Runs with MACE-MPA-0 in MACE 0.3.16 were used to locate the share of Sn replaced by Zr at which the lattice parameter a of SnO2 (rutile) equals 4.865 Å to within 0.005 Å. The set of possible settings is fixed: 0, 25, 50, 75 and 100 %.

At 75 %, the first calculation gives 4.910 Å. The value is above the target. With a single point the direction is unknown, so I tried 25 % next, which gives 4.863 Å. The value is acceptably close to 4.865 Å, so no further runs are needed.